Tuning the ionisation energy of InP (wurtzite) by thickness of a film with (10-10) faces

I need the thickness of a film with (10-10) faces at which InP (wurtzite) has an ionisation energy of 5.112 eV, with a tolerance of 0.005 eV. To find it I ran RPBE+D3 calculations in VASP 6.6.1 at several settings. I did not relax the structures in this step. They had been relaxed with LDA beforehand. I can run the calculation at 3.6, 7.1, 10.7 and 14.2 Å and at no other setting.

The first run, at 14.2 Å, gives 5.017 eV. I began at one end of the available settings. The value was too low, so the only settings left to try were on one side, and I continued with 7.1 Å. It gave 5.043 eV. That step went the right way but not far enough, so I moved on to 3.6 Å. It gives 5.115 eV. That is within tolerance, so I stopped there.